**How the longitudinal speed of sound of ScSb (rock salt) depends on share of Sb replaced by P**

The question is at which share of Sb replaced by P the longitudinal speed of sound of ScSb (rock salt) reaches 5.53 km/s, within 0.10 km/s. I answered it with PBEsol calculations in VASP. I can only run it at 0, 25, 50, 75 and 100 %.

The first run, at 25 %, gives 5.08 km/s. The result falls short of the target. One run can't tell me which way to move, so I tried 0 % as well. It came out at 4.61 km/s. Drawing a straight line through the last two points puts the target near 49 %. The nearest setting I can use is 50 %. It gives 5.59 km/s. That is close enough to the target of 5.53 km/s, and I stopped there.